### Finding the pressure that gives Ga4As3P (P3m1) its target lattice parameter a

At which pressure does the lattice parameter a of Ga4As3P (P3m1) hit 3.99 Å, within 0.01 Å? We find out by running PBE calculations in CP2K. The choice is restricted to the settings we can actually run, which are 0, 1.5, 3, 4.5 and 6 GPa.

We start at 4.5 GPa and get 3.94 Å.

So far the result is too low. We know that pressure usually shortens the lattice parameters, so that points to 3 GPa as the next setting. It gives 3.96 Å.

Still short of the target after a step in the right direction, we continue to 1.5 GPa, which gives 3.99 Å.

The search ends here after three runs: 1.5 GPa gives 3.99 Å, within tolerance of the target of 3.99 Å.